## Finding the biaxial strain in the (001) plane that gives La2CoAuSb4 (P-4m2) the wanted volume per atom

So here's the problem: for La2CoAuSb4 (P-4m2), what biaxial strain in the (001) plane gives a volume per atom of 23.87 Å³, to within 0.02 Å³? We'll work it out with LDA calculations in VASP. We can only run the calculation at a fixed set of settings, namely -1.5, -0.75, 0, +0.75 and +1.5 %.

We start at 0 % and get 24.01 Å³. The value so far is too high. We know that stretching a crystal usually gives it more volume, so the next setting should lie on the side that corrects this. That points to -0.75 %, which gives 23.88 Å³. So the result falls within the tolerance, and the search is finished after two runs.